## Reaching a wanted mean nearest-neighbour distance in PbBi5 (P-62m): a scan of the pressure

The question here is which pressure brings the mean nearest-neighbour distance of PbBi5 (P-62m) to 3.5034 Å within 0.0050 Å. It is answered with PBE+D3 calculations in CP2K. The choice is limited to 0, 1.5, 3, 4.5 and 6 GPa, because runs were possible only at these settings.

The search begins at 4.5 GPa, and the result there is 3.4242 Å. Up to this point the value was too low. It is known that pressure usually brings the atoms closer together, so the search moved to 3 GPa and obtained 3.4490 Å. From a straight line through the last two runs, the target should be reached near −0.3 GPa. The run at 0 GPa, the nearest available setting, gives 3.5065 Å. The difference from the target is within the tolerance, and the search was complete after three runs.

The following table gives every run from this section in the order of calculation.

| pressure (GPa) | mean nearest-neighbour distance (Å) |
|---|---|
| 4.5 | 3.4242 |
| 3 | 3.4490 |
| 0 | 3.5065 |